Using GPAW with PBEsol, we searched for the pressure that brought the volume per atom of MnS (wurtzite) to 19.39 Å³, within a tolerance of 0.20 Å³. Only the settings 0, 1.5, 3, 4.5 and 6 GPa were available for the calculations.

The search began at 0 GPa, which gave 21.25 Å³. The value obtained so far was too high. Since pressure lowers the volume per atom, the search moved to 3 GPa, which gave 19.84 Å³. A straight line through the last two runs reached the target at about 4.0 GPa. The nearest available setting, 4.5 GPa, gave 19.28 Å³. With this value within the tolerance, the search ended.